This search looks for the biaxial strain in the (001) plane that brings the volume per atom of GaCo (CsCl type) to 11.288 Å³. A deviation of up to 0.010 Å³ is accepted. All runs use r2SCAN in VASP. The set of possible settings was limited to -4.5, -3, -1.5 and 0 %.

At 0 %, the calculation yields 11.500 Å³. The result so far is too high. It is known that stretching a crystal usually gives it more volume. The next run therefore uses −1.5 %. It gives 11.411 Å³.

A linear estimate from the last two points puts the target near −3.6 %. We run at −3 %, the closest setting available. The result is 11.351 Å³. By a linear estimate, the target lies at roughly −4.6 %. The run is made at −4.5 %, the nearest available setting. It returns 11.291 Å³. This value meets the target of 11.288 Å³ within the tolerance. The search is complete.